For BaSrTi2O6 (Amm2), which strain along [001] under uniaxial stress gives a transverse strain of 0.34 %, to within 0.03 %? Calculations with PBE, run in VASP, will tell us. The runs are restricted to -1.5, -0.75, +0.75 and +1.5 %, and no other settings can be used.

A first run at -0.75 % yields 0.17 %.
Our value is too low. It is known that a crystal that is stretched in one direction usually shrinks across it, so the search continues with -1.5 %. This gives 0.34 %.
That is within the tolerance, so the search finishes after two runs.